This search looks for the pressure that gives Mg3Zn2O5 (R-3m) a volume per atom of 9.23 Å³. The tolerance is 0.02 Å³. Each run uses LDA in CP2K. The search is limited to 0, 2, 4 and 8 GPa. Runs cannot be made at any other setting.

The opening run uses 0 GPa. It yields 9.34 Å³.

The value so far is too high. It is known that pressure lowers the volume per atom. The next setting is therefore 2 GPa. It gives 9.24 Å³.

This is within the tolerance. The search ends.